Among 10 crystals of space group P3m1, one with a maximum zone-centre phonon frequency without LO shift of 741.9 cm⁻¹ within 20.0 cm⁻¹ is sought. PBEsol+D3 calculations in SIESTA 5.4.2 treat one candidate at a time. Earlier calculations provide the volume per atom for all candidates, as shown here.

| candidate | volume per atom (Å³) |
|---|---|
| Al2BiAs | 27.067 |
| MgGeN2 | 12.070 |
| Zn4TeS3 | 20.610 |
| CdHgSeS | 25.571 |
| Ga2In2Se3S | 25.731 |
| MgZn3Se2S2 | 21.131 |
| AlInBiP | 28.361 |
| Al2CS | 15.287 |
| Ga4TeSe2S | 24.540 |
| Al3SbAsP | 24.017 |

Earlier results for crystals of space group P3m1 show that those with a larger volume per atom mostly have a lower maximum zone-centre phonon frequency without LO shift. This trend guides the choice of candidates, and it applies only to crystals of space group P3m1. The first candidate is Al3SbAsP, with a maximum zone-centre phonon frequency without LO shift of 426.1 cm⁻¹. The result falls short of the target. Next is MgGeN2, whose volume per atom is smaller at 12.070 Å³, and it gives 814.0 cm⁻¹. By linear estimate from the last two results, the target lies near a volume per atom of 14.291 Å³. The closest remaining candidate, Al2CS at 15.287 Å³, gives 736.2 cm⁻¹. The value lies within the tolerance, so this crystal is the answer to the search.